Which of these 11 crystals of four elements has a maximum zone-centre phonon frequency without LO shift of 800.98 cm⁻¹, within 30.00 cm⁻¹? The maximum zone-centre phonon frequency without LO shift is calculated with PBEsol in Quantum ESPRESSO 7.5, one candidate at a time.

Earlier calculations have already provided the mean nearest-neighbour distance for all candidates. They are:

```
candidate  structure  mean nearest-neighbour distance (Å)
CaGaGeH         P3m1                                 2.08
HfSiGe2O8       Cmmm                                 1.86
Li2ZnCdF6         R3                                 1.97
ScAlGa2N4      P-4m2                                 1.96
Zn3CdSeS3         Pm                                 2.35
AlGa2As2P      I-4m2                                 2.41
LaNbSi2O8      I-4m2                                 1.74
Al4SbAs2P      P-42m                                 2.45
YScInN3         P3m1                                 2.30
Ba2CaWO6        I4/m                                 2.13
Sc2GaInN4       Cmmm                                 2.19
```

Among crystals of four elements, a larger mean nearest-neighbour distance has mostly gone with a lower maximum zone-centre phonon frequency without LO shift in earlier results, and the search uses that as a guide. First up is YScInN3. Its maximum zone-centre phonon frequency without LO shift comes out at 587.47 cm⁻¹. The result is below the target, so the next candidate should have a smaller mean nearest-neighbour distance. Ba2CaWO6, with 2.13 Å, comes out at 818.11 cm⁻¹. That fits, so the search stops with this crystal.